# Identifying which of the films with (100) faces meets a set ionisation energy

This search looked for a crystal among 8 films with (100) faces whose ionisation energy was 6.910 eV to within 0.100 eV. Each candidate was calculated separately with PBE+D3 in CP2K 2026.2.

Earlier calculations had already given mean nearest-neighbour distance for every candidate. These values are listed below.

| candidate | crystal structure | film | mean nearest-neighbour distance (Å) |
|---|---|---|---|
| Si2Ge3C(100) | Imm2 | 3.6 Å | 2.121 |
| Bi2SO2(100) | I4/mmm | 3.8 Å | 2.305 |
| SnO2(100) | rutile | 4.8 Å | 2.049 |
| AlNO4(100) | I-4 | 6.9 Å | 1.410 |
| Al2O3(100) | C2/m | 5.8 Å | 1.796 |
| BAsO4(100) | I-4 | 4.5 Å | 1.504 |
| LaCuSeO(100) | P4/nmm | 4.1 Å | 2.361 |
| CuBiTeO(100) | P4/nmm | 8.0 Å | 2.364 |

For films with (100) faces, earlier results indicated that ionisation energy mostly fell as mean nearest-neighbour distance rose, with a larger mean nearest-neighbour distance giving a lower ionisation energy. Candidates were chosen accordingly.

For the first candidate, Bi2SO2(100), the calculated ionisation energy was 5.114 eV. The result was below the target, so the next candidate had a smaller mean nearest-neighbour distance. This was Al2O3(100) (1.796 Å), which gave 6.972 eV. The tolerance was met with this crystal, and the search ended.